In this example, the pressure is sought at which the lattice parameter a of FeCo (Cmmm) reaches 2.778 Å, within 0.002 Å. The question is answered by calculations with EAM in LAMMPS. For this question, the settings at which runs can be carried out are 0, 2, 4, 6 and 8 GPa, and no others.

To begin with, a calculation is made at 0 GPa. It gives 2.814 Å.

The result obtained so far is too high. This can be corrected by using the fact that pressure usually shortens the lattice parameters. On that basis 4 GPa is chosen, giving 2.789 Å.

A straight line through the last two runs reaches the target at about 5.8 GPa. The nearest setting available is 6 GPa, where 2.777 Å is obtained.

The required accuracy has been reached, and the search is finished with three runs.

All runs described above are listed in the table below, in the order in which they were made.

```
pressure (GPa)  a (Å)
0               2.814
4               2.789
6               2.777
```